**The strain normal to the plane of Mg3TeC (Pm-3m) as a function of biaxial strain in the (001) plane**

The question is which biaxial strain in the (001) plane gives Mg3TeC (Pm-3m) a strain normal to the plane of −0.53 %, within 0.10 %. Runs at several settings with PET-OMat-S in UPET answer it. For reference, the available settings are -1.6, -0.8, +0.8 and +1.6 %, and no others.

At −0.8 %, the first calculation yields 0.55 %. The value so far is too high. Since a crystal that is stretched in a plane usually gets thinner across it, the next run moves to +0.8 %, which gives −0.52 %. This falls within the tolerance, so the search is complete.